This search asks which of 11 crystals of space group I-4 has a band gap of 1.350 eV, within 0.100 eV. We calculate the band gap with PBE0@PBE in GPAW 26.7.0, one candidate at a time. All structures use geometries that PBEsol relaxed beforehand. Below, we list the mean atomic mass that is already known for each candidate.

```json
[
  {"candidate": "LiIn2AgTe4", "mean atomic mass (u)": 106.86},
  {"candidate": "ZnAg2GeS4", "mean atomic mass (u)": 60.25},
  {"candidate": "LiSiBO4", "mean atomic mass (u)": 15.69},
  {"candidate": "MgAg2GeS4", "mean atomic mass (u)": 55.11},
  {"candidate": "Si4PbC5", "mean atomic mass (u)": 37.96},
  {"candidate": "GeSnS4", "mean atomic mass (u)": 53.26},
  {"candidate": "LiSiBS4", "mean atomic mass (u)": 24.87},
  {"candidate": "LiSiBSe4", "mean atomic mass (u)": 51.67},
  {"candidate": "Al2CdSe4", "mean atomic mass (u)": 68.89},
  {"candidate": "LiIn2AgS4", "mean atomic mass (u)": 59.09},
  {"candidate": "CdGePbTe4", "mean atomic mass (u)": 128.95}
]
```

For crystals of space group I-4, earlier results link a higher mean atomic mass to a smaller band gap in most cases, and the choice of the next candidate follows this trend.

First, we calculate Al2CdSe4 and obtain 3.681 eV. Since the value is too high, we move to a higher mean atomic mass and calculate LiIn2AgTe4 (106.86 u), which yields 2.234 eV. Too high, so we choose CdGePbTe4, whose mean atomic mass is higher at 128.95 u. Its result is 1.308 eV. That matches the target of 1.350 eV within the tolerance, and the search ends after three runs.